### Which share of S replaced by Se gives Zn2Cd2HgS5 (Cm) the wanted lattice parameter a

For Zn2Cd2HgS5 (Cm), the share of S replaced by Se is varied until the lattice parameter a comes within 0.0200 Å of 13.3944 Å. All runs use Stillinger-Weber in LAMMPS 22 Jul 2025. Calculations can be run at 0, 20, 60 and 80 % and at no other settings.

The search starts at 60 %. The result there is 13.5658 Å. The value is above the target. A second run at 80 % is needed to find the direction. It gives 13.7059 Å. The last two points, joined by a straight line, meet the target at about 36 %. The closest setting on offer is 20 %. There the value is 13.4354 Å. Still short of the target, though the last step helped. The search goes on to 0 %. There the value is 13.3370 Å. The search ends without a match. The target of 13.3944 Å falls between the results for the neighbouring settings 0 % and 20 %. Neither result is within the tolerance. The best is 20 %, with 13.4354 Å. A straight line between them would reach the target at about 12 %.